We looked for the biaxial strain in the (001) plane that brings the volume per atom of Si2GeO6 (C222) to 14.542 Å³ (tolerance 0.009 Å³), calculating with PBEsol in VASP 6.6.1. Calculations can only be run at the following settings: -1.5, -1, -0.5 and 0 %.

The first run, at 0 %, gives 14.657 Å³. So far the result is too high, and stretching a crystal usually gives it more volume. That points to -1 %, which gives 14.542 Å³. That is close enough: 14.542 Å³ at -1 %, against a target of 14.542 Å³.